For Si5Ge (P3m1), we searched for the biaxial strain in the (0001) plane that brings the mean nearest-neighbour distance to 2.351 Å, allowing a deviation of 0.002 Å, using Tersoff as implemented in LAMMPS. Runs are available at -2, -1, 0, +1 and +2 % and at no other settings.

A first run at −2 % returns 2.339 Å. The value so far is too low. Since stretching a crystal usually moves its atoms apart, the next run moved to 0 %, which gave 2.361 Å. Following a straight line through the two most recent runs, we expect the target around −0.9 %. At −1 %, the nearest available setting, we obtain 2.352 Å. The result falls within the tolerance, so this setting is the one we keep.